# Screening crystals that contain aluminium for a target formation energy

The task is to find a crystal with a formation energy of −2.49 eV/atom among 11 crystals that contain aluminium. A result within 0.10 eV/atom counts. We run r2SCAN in VASP 6.6.1, one candidate at a time.

Each candidate's volume per atom is known from earlier calculations. The table lists them.

```
candidate	structure	volume per atom (Å³)
AlGaInBiSb4	Aem2	34.167
TaNb2AlW4	P4/mmm	16.604
Al2GaBiO6	R3	10.180
Al3Ni2Cu3Pd4	P3m1	13.036
AlAs	Pa-3	21.143
Sc3Al3WO12	R3	10.472
Al2Ni	I4/mmm	13.044
Sc2AlGaO6	R3	10.408
Y2AlCu3O6	C2/m	13.351
TaAlSe4	I4_1md	23.269
Al2GaIn2N5	I-4m2	12.524
```

Among crystals that contain aluminium, a larger volume per atom mostly goes with a higher formation energy. This guides our choice.

First up: AlAs. We get a formation energy of −0.45 eV/atom. Above the target, so the next candidate should have a smaller volume per atom. Al2GaBiO6, at 10.180 Å³, gives −2.41 eV/atom. So this is the crystal that matches the target of −2.49 eV/atom. The search ends.